The aim is to find the strain along [001] under uniaxial stress at which Si2GeN4 (Pm) has a volume per atom of 11.159 Å³, within 0.008 Å³. Method: PBE in CP2K 2026.2. The search is limited to -3, -2, -1 and 0 %, as runs at other settings are not possible.

A run at 0 % yields 11.326 Å³.
The value so far is too high. Since stretching a crystal usually gives it more volume, the next setting is -1 %. It gives 11.270 Å³.
A straight line through the last two runs reaches the target at about -3.0 %. The nearest available setting is -3 %, which gives 11.164 Å³.
Close enough to the target. Search finished after three runs.